Crystals of two elements: search for a crystal with the required electronic permittivity

Among 12 crystals of two elements, a crystal with an electronic permittivity of 10.2 (tolerance 0.2) was sought. Each candidate was calculated in turn with r2SCAN in the unnamed plane-wave code. Structural relaxation had been done separately, with PBEsol.

Values of band gap for all candidates, taken from previous calculations, were as follows.

```
candidate,band gap (eV)
SrTe (rock salt),2.1
ZrO2 (P4_2/nmc),4.6
Si3N4 (P6_3/m),5.0
AlSb (zinc blende),1.5
CaF2 (rutile),7.6
SiC (P3m1),2.4
BeTe (wurtzite),2.5
NaCl (rock salt),6.0
Hf3N4 (I-43d),2.2
La2O3 (P-3m1),4.2
CaF2 (Pnma),8.8
CaF2 (P4/mmm),5.8
```

The choice was guided by earlier results for crystals of two elements, among which a larger band gap mostly went with a lower electronic permittivity.

SrTe was calculated first. Its electronic permittivity came out at 5.4.

Since the value fell short of the target, AlSb was chosen for its smaller band gap of 1.5 eV. The result was 10.1.

This crystal matched the requirement, and the search ended after two runs.